Which of 11 films with (111) faces has an ionisation energy of 5.133 eV, within 0.100 eV? We calculate the ionisation energy one candidate at a time with r2SCAN in VASP 6.6.1. The table below lists the band gap for each candidate, taken from earlier calculations.

```
candidate      crystal structure              film  band gap (eV)
Rb2SnBr6(111)              Fm-3m            12.3 Å          1.927
Rb2SnCl6(111)              Fm-3m            17.5 Å          3.184
C(111)                   diamond   4.1 Å, H-capped          3.483
Sn(111)                  diamond  11.3 Å, H-capped          0.305
CdF2(111)               fluorite             9.3 Å          3.915
CaCl2(111)              fluorite             3.8 Å          5.685
Na2PtH6(111)               Fm-3m            12.5 Å          4.181
Ag2O(111)                  Pn-3m             8.1 Å          0.717
Mg3P2(111)                 Pn-3m            13.9 Å          1.677
K2PtBr6(111)               Fm-3m            17.3 Å          1.463
Cu2O(111)                  Pn-3m             4.8 Å          0.944
```

Past results for films with (111) faces point the way: a larger band gap has mostly come with a higher ionisation energy, and the choice follows from that. First up is Na2PtH6(111), with an ionisation energy of 6.113 eV. The value lies above the target, and Rb2SnCl6(111), whose band gap of 3.184 eV is smaller, is tried next. The result is 7.207 eV. This time the rule of thumb did not hold: Rb2SnCl6(111) took us further from the target. So the band gap is not all that matters here. The search goes on. Being too high, this points towards a smaller band gap. The candidate Ag2O(111), with a band gap of 0.717 eV, gives 5.158 eV. This is the crystal we were looking for, so the search stops here.